# The uniaxial stress of AlGa2N3 (P3m1) as a function of strain along [11-20] under uniaxial stress

For AlGa2N3 (P3m1), the strain along [11-20] under uniaxial stress is sought at which the uniaxial stress equals −4.09 GPa within a tolerance of 0.80 GPa. The uniaxial stress is calculated with LDA using the unnamed code. Calculations are available only at -2.4, -1.2, +1.2 and +2.4 %.

Starting at −2.4 %, the calculation gives −7.89 GPa.

The value obtained so far is too low. Since more stretching needs more tensile stress, the next setting is +1.2 %, which gives 3.67 GPa.

On a linear estimate from the last two points, the target would be met at about −1.2 %. A run at −1.2 %, the nearest setting available, gives −3.85 GPa.

The value is thus close enough to the target of −4.09 GPa, and the search concludes.